## Screening crystals that contain cadmium for a specified formation energy

Which of 12 crystals that contain cadmium has a formation energy of -0.33 eV/atom, to within 0.07 eV/atom? To answer this, the formation energy is calculated with PBEsol in Quantum ESPRESSO for one candidate at a time.

For each candidate, the mean nearest-neighbour distance has been determined in earlier calculations. These values are collected below.

```
candidate,structure,mean nearest-neighbour distance (Å)
SrCd2S3,Cmmm,2.6128
Ba3Zn2Cd,P-3m1,3.4798
Cd6Te5Se,P-3m1,2.9552
CdP2O6,P-31m,1.7748
CdO,wurtzite,2.1889
CdCu,CsCl type,2.7068
Cd2HgS3,I-4m2,2.5297
Mg4CdO5,I4/mmm,2.0893
CdSiO3,Cm,1.7959
CdSnS2,R3m,2.5731
Mg3ZnCd2O6,Pm,2.0054
Cd2SeS,R3m,2.5532
```

Earlier results for crystals that contain cadmium show that those with a larger mean nearest-neighbour distance mostly have a higher formation energy, and this guides the choice of candidates.

For Mg3ZnCd2O6, the first candidate, the calculation yields -1.88 eV/atom. Since the value falls short of the target, the next candidate should have a larger mean nearest-neighbour distance. The choice falls on Cd6Te5Se (2.9552 Å), which gives -0.28 eV/atom. The result matches the target of -0.33 eV/atom, so this crystal is the one sought.